Using PBE in CP2K, we calculate the Fermi velocity of 15 crystals of space group P3m1 one at a time until one comes to 3.968 ×10⁵ m/s, within 0.200 ×10⁵ m/s. Before these calculations, the structures were relaxed with a different method, PBEsol.

For every candidate we already know the mean atomic mass, given in the following table.

```
candidate	mean atomic mass (u)
GeSnPbC	102.6
CoRhRu	87.6
TaWC	125.6
NiCuRh	75.0
Ni2SO	41.4
NiAuPdSn	120.2
AlAg	67.4
TiMoC	51.9
WMoB	96.9
ZnHgSeO	90.2
NbSiC2	36.3
CrMoN2	44.0
ZnCdNiSn	88.8
AlCuPt	95.2
CdCuS2	60.0
```

Previous results for crystals of space group P3m1 point to a simple trend, in which those with a higher mean atomic mass mostly also have a higher Fermi velocity. The choice of candidates follows this trend.

We start with ZnCdNiSn, which gives 7.603 ×10⁵ m/s. That is too high, so next comes a crystal with a lower mean atomic mass: Ni2SO, whose mean atomic mass is 41.4 u. It gives 2.844 ×10⁵ m/s. A linear estimate from the last two results places the target near a mean atomic mass of 52.6 u. The closest remaining candidate is TiMoC, at 51.9 u, which gives 2.090 ×10⁵ m/s. TiMoC takes us further from the target, which the rule of thumb does not predict. The mean atomic mass alone does not decide the outcome, so the search goes on. To bring the result up, we choose NiCuRh, whose mean atomic mass is higher at 75.0 u. The calculation gives 2.182 ×10⁵ m/s. Since this falls short, the next candidate should have a higher mean atomic mass. We take CoRhRu, with 87.6 u, and get 3.960 ×10⁵ m/s. The value agrees with the target within the tolerance, and the search is complete after five runs.